The in-plane stress of Cu2Ag3PdSn2 (Pm) depends on the biaxial strain in the (100) plane. We seek the setting that gives 1.6 GPa, within 0.2 GPa, using calculations with PBEsol in VASP. The search is restricted to the settings at which runs can be performed, namely -1, -0.5, +0.5 and +1 %.

The calculation at +0.5 %, our starting point, gives 0.7 GPa.

Because more stretching needs more tensile stress, a result that is too low tells us on which side of the current setting to look. The next run uses +1 % and yields 1.5 GPa. This value is close enough to 1.6 GPa, and the search is complete after two runs.